**Screening the shear modulus of crystals that contain bismuth**

The candidates are 10 crystals that contain bismuth, and the target is a shear modulus of 24.36 GPa, within 3.00 GPa. Calculations with SevenNet-0 in SevenNet 0.13.0 treat them one at a time. The following table collects the mean nearest-neighbour distance of each candidate from earlier calculations.

| candidate | structure | mean nearest-neighbour distance (Å) |
|---|---|---|
| ScAlBi2O6 | R3 | 2.034 |
| Sc2InBiN4 | P4/mmm | 2.360 |
| LaScAlBiO6 | R3 | 2.054 |
| Nb3Bi | Pm-3n | 2.779 |
| InBi | zinc blende | 2.966 |
| AlIn2Bi3 | P3m1 | 2.899 |
| Mg6BiSbAs2 | Fmm2 | 2.736 |
| LuAl2BiO6 | R3 | 1.980 |
| Mn2NiCuBiSb | Pmm2 | 2.612 |
| Mg3Bi2 | Pn-3m | 2.972 |

For crystals that contain bismuth, earlier results link a larger mean nearest-neighbour distance with a lower shear modulus in most cases, which indicates where to look next. The search opens with ScAlBi2O6, at 50.45 GPa. A value that is too high calls for a larger mean nearest-neighbour distance, so Mn2NiCuBiSb, whose mean nearest-neighbour distance is 2.612 Å, is calculated next, giving 22.38 GPa. This crystal is the one sought, which ends the search after two runs.